Target: a Young's modulus of 335.2 GPa, within 10.0 GPa, among 13 crystals of space group Pmm2 that contain nitrogen. Candidates are computed in turn with MACE-MPA-0 in MACE 0.3.16.

The volume per atom of every candidate is known from earlier calculations and listed below.

| candidate | volume per atom (Å³) |
|---|---|
| TaMoN2 | 10.48 |
| NbMoN2 | 10.47 |
| Zr3HfC2N2 | 12.54 |
| ZrHf2VN4 | 11.29 |
| VWCN | 9.61 |
| ZrTiCr2N4 | 9.68 |
| Al2GaBN4 | 9.58 |
| WMoN2 | 9.86 |
| Mo2AsN | 13.14 |
| In4SbAsN2 | 22.96 |
| GaIn5N6 | 15.35 |
| VMoN2 | 9.38 |
| Hf2SN | 14.75 |

Since a larger volume per atom has mostly meant a lower Young's modulus for crystals of space group Pmm2 that contain nitrogen in earlier results, the next candidate is picked by its volume per atom.

First up is In4SbAsN2, at 46.0 GPa. The result is too low. Next comes Hf2SN, whose volume per atom is smaller (14.75 Å³). It gives 224.3 GPa. The linear estimate from the last two results is a volume per atom of about 9.64 Å³. The closest remaining candidate is VWCN, at 9.61 Å³: 339.1 GPa. This crystal is the one the search was looking for.